At which pressure does the mean nearest-neighbour distance of Sr3ZrTi2O9 (P4/mmm) come to 2.1360 Å, give or take 0.0010 Å? We answer this with PBE runs in VASP. The available settings are limited to 0, 2, 4 and 8 GPa, and the answer must be sought among these.

The first run, at 0 GPa, gives 2.1443 Å.

With the value too high and knowing that pressure usually brings the atoms closer together, we step over to 2 GPa. That run gives 2.1364 Å. Close enough to 2.1360 Å, so we're done.